Objective: find the biaxial strain in the (100) plane at which the mean nearest-neighbour distance of HfTi3O8 (C222) reaches 1.964 Å within 0.001 Å. Each run is a CHGNet 0.3.0 calculation in the chgnet package. Runs are available only at the following settings: -3, -1.5, 0, +1.5 and +3 %.

First run: setting 0 %, result 1.958 Å. As stretching a crystal usually moves its atoms apart, a value that is too low indicates on which side to continue. The next run uses +1.5 % and yields 1.961 Å. A straight line through the two most recent results crosses the target at approximately +3.0 %. Calculated at +3 %: 1.964 Å. The search is terminated: the tolerance is satisfied after three runs.